This entry records a search over strain along [001] under uniaxial stress for ScCrH2 (Pmmm). The target is a Fermi velocity of 3.252 ×10⁵ m/s, within 0.008 ×10⁵ m/s, and each run is a PBE calculation in SIESTA 5.4.2. The crystal structures were relaxed beforehand with PBEsol, not with the method used here. The available runs cover -1, 0, +1 and +2 % and nothing in between.

My first calculation is at 0 %. It gives 3.311 ×10⁵ m/s. Since the result is too high and one point gives no direction, I add a run at +2 %. It gives 3.208 ×10⁵ m/s. A linear estimate gives about +1.1 %. The nearest available setting is +1 %, and there the value is 3.253 ×10⁵ m/s. That meets the target: at +1 % the value is 3.253 ×10⁵ m/s, reached after three runs.